Here the goal is a volume per atom of 22.0 Å³, to within 0.6 Å³, and the candidates are 12 crystals of space group R3m. Using MACE-MPA-0 in MACE 0.3.16, we calculate them one at a time.

To guide the search, the mean atomic mass of each candidate is listed below:

```
candidate	mean atomic mass (u)
In5Sb2AsP2	95.4
NaSbTeSe	87.8
Ga4InSbAs4	81.5
HfSi6Ge3C4	43.8
SiGe3Sn6	95.8
AlBSbAs	58.6
Zn2GaCuSe4	72.5
Mn2CoNiSb2	78.5
ScGa3B3	40.9
In2AsN	79.6
Zn5CdS6	52.6
Al2PN	24.7
```

Earlier results for crystals of space group R3m offer a useful guide: those with a higher mean atomic mass mostly have a larger volume per atom as well.

We start with Mn2CoNiSb2, which comes out at 17.0 Å³. The result is below the target, so we turn to a crystal with a higher mean atomic mass, namely SiGe3Sn6 (95.8 u), which gives 30.1 Å³. The last two results, joined by a straight line, reach the target at a mean atomic mass of about 85.1 u. Among the remaining crystals, NaSbTeSe is nearest with 87.8 u, giving 29.6 Å³. The value lies above the target. A crystal with a lower mean atomic mass should help, so In2AsN (79.6 u) is next, giving 22.3 Å³. This is the crystal we were looking for.